Which of 13 films that contain scandium has a density of states near the Fermi level of 1.752 states/eV per atom, within 0.050 states/eV per atom? We calculate the density of states near the Fermi level with PBEsol in GPAW, one candidate at a time.

Earlier calculations give the mean nearest-neighbour distance of each candidate. Here they are.

| candidate | crystal structure | film | mean nearest-neighbour distance (Å) |
|---|---|---|---|
| ScSe(001) | – | 8 Å, Sc at the surface | 2.61 |
| Y2Sc3B5C5(11-20) | – | 7 Å, Y at the surface | 1.89 |
| ScAuGe(10-10) | P6_3mc | 11.2 Å | 2.66 |
| ScNbSi4(110) | F222 | 4.2 Å | 2.51 |
| LiScIr6(111) | – | 9 Å, Li at the surface | 2.66 |
| Sc3Sn(111) | Cu3Au type | 10.3 Å | 3.12 |
| ScBC(11-20) | – | 7 Å, Sc at the surface | 1.89 |
| ScTiIr6(111) | – | 9 Å, Ti at the surface | 2.64 |
| ScNbGa2(110) | P4/mmm | 8.2 Å | 2.81 |
| Sc3Ti2N5(001) | – | 11 Å, Ti at the surface | 2.08 |
| ScIr3(111) | – | 9 Å, Sc at the surface | 2.71 |
| NaScCdHg(110) | P4mm | 7.4 Å | 2.94 |
| Sc3CoC4(010) | Immm | 10.7 Å | 1.82 |

Earlier results give us a rule of thumb for films that contain scandium. When the mean nearest-neighbour distance is larger, the density of states near the Fermi level is mostly higher too. This guides which candidate we try.

1. The first candidate is ScBC(11-20). Its density of states near the Fermi level comes out as 0.438 states/eV per atom.
2. This is too low, so we go to a crystal with a larger mean nearest-neighbour distance. That is Sc3Sn(111), with 3.12 Å. Its result is 1.881 states/eV per atom.
3. A straight line through the last two results puts the target at a mean nearest-neighbour distance of about 3.01 Å. Of the crystals left, NaScCdHg(110) comes nearest, at 2.94 Å. It gives 0.995 states/eV per atom.

After three runs, the search stops here without a match. The results so far, read together with the rule that guided the search, put the wanted mean nearest-neighbour distance between 2.94 Å and 3.12 Å. None of the untried candidates falls in that range. The closest result was for Sc3Sn(111), at 1.881 states/eV per atom.